Using PET-OMAD-S in UPET, we look for the pressure that brings the density of GaInN2 (P3m1) to 6.940 g/cm³, with a tolerance of 0.020 g/cm³. The available settings are limited to 0, 3, 6 and 9 GPa.

At 6 GPa, the first calculation yields 6.814 g/cm³. Our current value is too low, and pressure raises the density. The search therefore moves to 9 GPa, which gives 6.929 g/cm³. This lies within the tolerance around the target of 6.940 g/cm³, and the search stops after two runs.